Finding the biaxial strain in the (010) plane at which Al3Ga2InP6 (Pm) reaches a target minimum direct gap

Which biaxial strain in the (010) plane gives Al3Ga2InP6 (Pm) a minimum direct gap of 2.098 eV? We accept results within 0.005 eV. The calculations use GPAW 26.7.0 with HSE06@PBE. The crystal structures were relaxed beforehand with PBEsol. We can only run the calculation at 0, +0.5, +1 and +1.5 %. No other settings are available.

We start at 0 %. The result is 2.204 eV. The first run used the setting at one end of the range, and its result was too high. Only settings on one side remain. The next run uses +1 % and gives 2.140 eV. A linear estimate puts the target at about +1.66 %. We choose the nearest setting, +1.5 %. The run gives 2.095 eV. This is close enough to 2.098 eV. The search ends after three runs.